To find at which strain along [001] under uniaxial stress the volume per atom of Na2TiO3 (C2/c) comes to 10.99 Å³, within 0.01 Å³, we ran calculations with PBEsol in the unnamed plane-wave code. Calculations can be run only at the following settings: -0.5, 0, +0.5 and +1 %.

Starting at 0 %, the calculation gives 10.90 Å³. With the result too low, the choice of the next setting follows from the fact that stretching a crystal usually gives it more volume. Running +0.5 % gives 10.94 Å³. A straight line through the last two runs reaches the target at about +1.13 %. The nearest available setting is +1 %, which gives 10.98 Å³. With this result inside the tolerance, the search for 10.99 Å³ is complete after three runs.